I want to find, among 13 films that contain boron, one with an ionisation energy of 6.08 eV, within 0.04 eV. I compute the candidates one after another with PBEsol in Quantum ESPRESSO. Known values of the band gap, from earlier calculations, for each candidate:

```
candidate,crystal structure,film,band gap (eV)
GaInBP3(11-20),P3m1,3.7 Å,1.605
GaB2As3(110),Cmc2_1,5.4 Å,0.672
LiBeBO3(010),P-1,11.9 Å,4.621
B4PN3(010),Cm,5.4 Å,2.544
AlB2N3(11-20),P3m1,5.5 Å,2.751
AlGaB2N4(11-20),P3m1,5.7 Å,2.082
GaBSbN(11-20),P3m1,3.4 Å,1.454
InBP2(11-20),–,"7 Å, P at the surface",0.546
GaBSb2(11-20),R3m,4.0 Å,0.883
ScBS3(100),I-4m2,3.4 Å,1.149
CuBS2(110),I-42d,3.5 Å,2.107
B2AsN(010),C2/m,6.6 Å,0.374
InBSbN(11-20),P3m1,3.6 Å,0.696
```

In earlier results for films that contain boron, the ones with a larger band gap have mostly shown a higher ionisation energy. This guides which candidate I try next.

1. My first calculation is for ScBS3(100). It gives 5.69 eV.
2. The value is below the target. I move to AlGaB2N4(11-20), whose band gap is larger (2.082 eV), and obtain 5.14 eV.
3. With AlGaB2N4(11-20), the value moved away from the target. This shows that the band gap is not the only thing that counts. I continue. Since the result falls short of the target, I choose LiBeBO3(010), with a larger band gap of 4.621 eV. It yields 6.10 eV.

With this crystal the target is met, and I end the search after three runs.